Question: at which share of P replaced by C does the lattice parameter c of WP2 (Cmc2_1) reach 4.936 Å, within 0.005 Å? Answered with r2SCAN calculations in the unnamed plane-wave code. Calculations can be done at 0, 4.17, 6.25 and 12.5 % only.

First run at 4.17 %: 4.956 Å. Too high. One run does not show which way to go, so a second run is made at 6.25 %: 4.939 Å. That lies close enough to the target of 4.936 Å, and the search stops here after two runs.